Searching crystals of space group P6_3mc for a specified band gap

Which of 9 crystals of space group P6_3mc has a band gap of 1.62 eV, within 0.20 eV, is determined by calculating the band gap of one candidate at a time with HSE06 in the unnamed code. The crystal structures had been relaxed beforehand with PBE. For each candidate, the mean atomic mass is known in advance. The values are as follows.

```
candidate,mean atomic mass (u)
Ga2InN3,49.4
AlIn2N3,49.8
MgO,20.2
ZnS,48.7
ZrSiC2,35.8
MgAg6O4,66.9
Ti2AlN3,27.5
ZnO,40.7
Li6MgO4,11.8
```

Earlier results for crystals of space group P6_3mc show that those with a higher mean atomic mass mostly have a smaller band gap. This guides the choice of candidates.

The search begins with ZnO, which gives 2.35 eV. Since the value exceeds the target, the search moves to a higher mean atomic mass and takes Ga2InN3 (49.4 u). Its result is 1.56 eV. This lies within the tolerance, which identifies this crystal as the one sought.